Runs with WC in SIESTA are used to locate the share of Sr replaced by Ca at which the volume per atom of SrO (rock salt) equals 15.001 Å³, within 0.200 Å³. The calculations can be done at 0, 25, 50, 75 and 100 % and at no other settings.

The first calculation, at 50 %, yields 15.381 Å³. Result too high, direction unknown from one point. Run at 0 % gives 16.893 Å³.

Moving the other way, to 75 %, gives 14.538 Å³. 50 % and 75 % are adjacent settings. The target 15.001 Å³ lies between their results, but neither is within tolerance. Closest: 50 %, with 15.381 Å³. Linear interpolation between the two reaches the target at about 61 %.

All runs described above are listed below in the order they were made.

```
share replaced (%)  volume per atom (Å³)
50                                15.381
0                                 16.893
75                                14.538
```